### Finding the pressure that gives ReMo3Te4S4 (Pm) a chosen density

We look for the pressure at which the density of ReMo3Te4S4 (Pm) reaches 7.39 g/cm³ within 0.01 g/cm³, and answer this with r2SCAN+D3(BJ) calculations in VASP. The available settings are 0, 0.5, 1 and 2 GPa, and no others.

Our first run uses 0 GPa and returns 7.23 g/cm³. The value so far is too low. Since pressure raises the density, the next run moves to 0.5 GPa, which gives 7.31 g/cm³. The last two runs, joined by a straight line, point to about 1.00 GPa. At 1 GPa, the nearest available setting, the result is 7.38 g/cm³. The value falls within the tolerance, and the search concludes here.